**Which of the crystals that contain nitrogen has the wanted transverse speed of sound**

Search over 12 crystals that contain nitrogen. Target transverse speed of sound: 4.2 km/s within 0.1 km/s. Each candidate is a separate SevenNet-0 calculation in SevenNet. The table lists the mean atomic mass of all candidates, known beforehand.

| candidate | structure | mean atomic mass (u) |
|---|---|---|
| Sc2AlGa2N5 | R3m | 33 |
| ZrHfN2 | P4/mmm | 74 |
| Zr2Hf2TiAlN6 | C2 | 58 |
| Ta2NbN3 | Amm2 | 83 |
| Sc3Al2InN6 | Cm | 32 |
| Nb2WCN2 | P3m1 | 68 |
| Cd2Co6CN | P4/mmm | 60 |
| Hf2CN | P4/mmm | 96 |
| Ta2NbVN4 | Amm2 | 70 |
| ZrNbCrN3 | Imm2 | 46 |
| Zr7VN8 | P-3m1 | 50 |
| Hf4CN3 | Pm-3m | 96 |

The search relies on earlier results for crystals that contain nitrogen. In these, the transverse speed of sound is mostly lower where the mean atomic mass is higher.

1. The search starts with Zr2Hf2TiAlN6, which gives 3.7 km/s.
2. Too low. So the next pick has a lower mean atomic mass. Sc2AlGa2N5, with 33 u, gives 4.2 km/s.

This is the crystal that was looked for. The search ends here.